We want the biaxial strain in the (110) plane at which BaO2 (I4/mmm) has a strain normal to the plane of 1.2 %. A deviation of up to 0.2 % is acceptable. The calculations use MACE-MPA-0 in MACE 0.3.16. Runs are available only at -2, -1, +1 and +2 %.

The search starts at +1 %, which gives -0.7 %. At this point the value is too low. A known fact helps here: a crystal that is stretched in a plane usually gets thinner across it. It points the search toward -1 %. The value for -1 % is 0.7 %. Fitting a straight line to the last two runs gives about -1.7 %. So the next run is at -2 %. It gives 1.5 %. The target, 1.2 %, falls between the results for -2 % and -1 %. These two settings are neighbours. Neither run comes within the tolerance. -2 % is closest, with 1.5 %. Linear interpolation puts the target at about -1.6 %.

All runs so far are collected below in the order in which they were carried out.

```
strain (%),normal strain (%)
1,-0.7
-1,0.7
-2,1.5
```